The question was which of 10 crystals that contain oxygen had a density of 5.3 g/cm³, within 0.1 g/cm³. The density was calculated with WC in SIESTA, one candidate at a time.

The mean atomic mass of each candidate was already known and is listed in the following table.

| candidate | mean atomic mass (u) |
|---|---|
| SbAsO4 (I4_1/a) | 43 |
| TiTaPb2O6 (P4/mmm) | 74 |
| RuO2 (rutile) | 44 |
| NaBiO2 (R-3m) | 66 |
| NbSO (Cmmm) | 47 |
| LiCuO2 (C2/m) | 26 |
| TaNb3O8 (C222) | 49 |
| NaAgO (I4/mmm) | 49 |
| Al3GaAg4O8 (R-3m) | 44 |
| Ba2HfTiO6 (P4/mmm) | 60 |

Earlier results for crystals that contain oxygen had shown that those with a higher mean atomic mass mostly had a higher density, and this guided the choice.

For TaNb3O8, the first candidate, the density was 6.9 g/cm³.

Too high a value led to SbAsO4, whose mean atomic mass of 43 u was lower. The calculation gave 5.8 g/cm³.

The result exceeded the target, and a candidate with a lower mean atomic mass was chosen, LiCuO2 at 26 u. This gave 4.6 g/cm³.

The search ended without a match. Taken together with the rule that had guided it, the results indicated that the desired crystal would have its mean atomic mass between 26 u and 43 u, yet none of the candidates still untried fell within that range. The nearest value obtained was that of SbAsO4, at 5.8 g/cm³.